Among 9 crystals of space group R3m, we look for a minimum direct gap of 1.70 eV with a tolerance of 0.05 eV. The minimum direct gap of each candidate is calculated with PBE+D4 in VASP, one at a time. All structures had first been relaxed with PBEsol. The properties were then calculated with another method. The table below lists the mean atomic mass of each candidate, which is already known.

```json
[
  {"candidate": "MgCdTe2", "mean atomic mass (u)": 98.0},
  {"candidate": "MgAlInO4", "mean atomic mass (u)": 32.9},
  {"candidate": "BaSrNF", "mean atomic mass (u)": 64.5},
  {"candidate": "MgCdSeS", "mean atomic mass (u)": 61.9},
  {"candidate": "MgZn4Te2Se3", "mean atomic mass (u)": 77.8},
  {"candidate": "AlBBiAs", "mean atomic mass (u)": 80.4},
  {"candidate": "Cd2SeS", "mean atomic mass (u)": 84.0},
  {"candidate": "LiInAsCl", "mean atomic mass (u)": 58.0},
  {"candidate": "MgCd4Te2Se3", "mean atomic mass (u)": 96.6}
]
```

For crystals of space group R3m, earlier results give a useful rule: when the mean atomic mass is higher, the minimum direct gap is mostly smaller. The choice below follows this rule.

The first candidate is MgAlInO4. Its minimum direct gap comes out as 2.89 eV.

The value exceeds the target, so a crystal with a higher mean atomic mass comes next. For BaSrNF, with 64.5 u, the result is 1.58 eV.

From the last two results, a straight line points to a mean atomic mass near 61.6 u. MgCdSeS is nearest among those left, with 61.9 u, and gives 1.73 eV.

The value is within the tolerance. This crystal is therefore the one sought, and the search ends after three runs.